The question was at which biaxial strain in the (10-10) plane the minimum direct gap of ScInN2 (R-3m) would reach 1.893 eV, within 0.040 eV, and we answered it with PBE calculations in SIESTA. Only the settings 0, +1, +2 and +3 % are admissible for the calculations.

At 0 %, the starting point, the calculation gave 2.169 eV. That first run, at the outermost setting, gave a value that was too high. Nothing lay past it, so we went the other way to +2 %, and the result was 1.810 eV. Between 0 % and +2 % the result crossed the target, so +1 % came next. That run gave 1.987 eV. So the search ended without a setting that hit 1.893 eV. The results for +1 % and +2 % sat on either side of it, and no setting lay between those two. Neither was within the tolerance. The nearer was +2 %, giving 1.810 eV. By linear interpolation the target would have been reached at about +1.5 %.